Volume per atom across crystals of three elements: a screening study

Among 11 crystals of three elements, the search is for one with a volume per atom of 14.661 Å³ within 0.200 Å³, using r2SCAN calculations in the unnamed code, one candidate at a time.

The following table gives the mean atomic mass of each candidate, which is already known.

| candidate | mean atomic mass (u) |
|---|---|
| HfNb3O8 (R-3m) | 48.8 |
| LiNbO3 (R3c) | 29.6 |
| InAgO2 (R-3m) | 63.7 |
| W7MoN8 (Imm2) | 93.4 |
| ScBO3 (R-3c) | 20.8 |
| ZrHf3O8 (Amm2) | 62.9 |
| Ni2PdSn4 (P1) | 99.8 |
| NiPdGe2 (Pmn2_1) | 77.6 |
| ZrNi2Si2 (I4/mmm) | 53.0 |
| MgZnO2 (R3m) | 30.4 |
| Hf3TiO8 (Cmmm) | 59.3 |

Among crystals of three elements, a higher mean atomic mass has mostly gone with a larger volume per atom in earlier results. The choice of candidates follows this trend. For LiNbO3, the first candidate, the volume per atom comes out as 10.580 Å³. Too low. Next comes InAgO2, whose mean atomic mass is higher, at 63.7 u, and its result is 14.752 Å³. That value lies close enough to 14.661 Å³, and this crystal ends the search after two runs.